We're searching for the pressure that gives PbSe (rock salt) a density of 9.18 g/cm³, plus or minus 0.04 g/cm³, by running PBEsol in Quantum ESPRESSO at several settings. Runs exist for 0, 2, 4 and 6 GPa. Those are the only settings we can pick from.

Starting at 0 GPa, the result is 8.38 g/cm³.

The value so far is too low. We know that pressure raises the density, so the next setting should lie on the side that corrects this. That points to 4 GPa, which gives 8.97 g/cm³.

Using a straight line through the two latest runs, we'd expect the target at about 5.4 GPa. We run the nearest setting, 6 GPa, and get 9.21 g/cm³.

Since this is within the tolerance of the target value, there is no need for another run.